The question is which of 13 crystals of three elements has a density of 5.59 g/cm³, within 0.20 g/cm³. The density is calculated with PBE+D3(BJ) in GPAW, one candidate at a time.

For all candidates, the mean atomic mass is known beforehand, as shown below.

```
candidate  structure  mean atomic mass (u)
Bi2Se2O       P4/nmm                 118.4
GaBP2           P3m1                  35.6
ReMoS4         P-3m1                  68.4
Hf5Te3Se7       P3m1                 121.9
BiSbTe3       P2_1/m                 142.7
Hf2TeSe3      P2_1/m                 120.2
ReTeSe        P6_3mc                 130.9
Ge2SeS3           Cm                  53.4
MgSn5O6           Pm                  59.5
TaSbC2          P3m1                  81.7
In3SbAs2        P3m1                 102.7
GeSnS4          P2/m                  53.3
TiBrO           Pmmn                  47.9
```

Earlier results for crystals of three elements show that those with a higher mean atomic mass mostly have a higher density, and this trend guided the choice.

1. Starting with TiBrO, the calculation gives a density of 4.50 g/cm³.
2. As the value is below the target, ReMoS4 is chosen next for its higher mean atomic mass of 68.4 u, and it gives 6.69 g/cm³.
3. The straight line connecting the two most recent results reaches the target at a mean atomic mass of about 58.1 u, so MgSn5O6, with 59.5 u, is calculated next. It gives 5.48 g/cm³.

This crystal is therefore the one that was sought, and the search ended there.